The minimum direct gap of AlGa3O6 (Cm) is to be brought to 1.861 eV, within 0.020 eV, by choice of the biaxial strain in the (001) plane. Runs at several settings are calculated with LDA in SIESTA. Prior to these calculations, the structures were relaxed with PBE. No settings other than 0, +1, +2 and +3 % are accessible for the runs.

First, 0 % is tried. This gives 2.314 eV.

Too high a value was returned by the first run, made at an extreme setting. This left settings on a single side, of which +2 % was taken next. It gave 2.023 eV.

Linear estimation from the last two runs points to about +3.1 %, so +3 % is used as the nearest setting. This yields 1.857 eV.

This result is accepted, as it falls within the tolerance of the target. The search required three runs.